## Adjustment of biaxial strain in the (0001) plane to reach a set density for SiGe3 (P3m1)

This search determined the biaxial strain in the (0001) plane at which the density of SiGe3 (P3m1) equalled 4.697 g/cm³ within 0.020 g/cm³, using r2SCAN in VASP. The runs were restricted to the following settings: -1.5, 0, +1.5 and +3 %.

At 0 %, the starting point, the result was 4.636 g/cm³. It was known that stretching a crystal usually lowers its density. As the value was too low, −1.5 % was chosen next, and it gave 4.754 g/cm³. The search ended without a matching setting. Between −1.5 % and 0 %, which were adjacent, the results bracketed 4.697 g/cm³ without either lying within the tolerance. The nearest value, 4.754 g/cm³, belonged to −1.5 %. A straight line through both results crossed 4.697 g/cm³ near −0.8 %.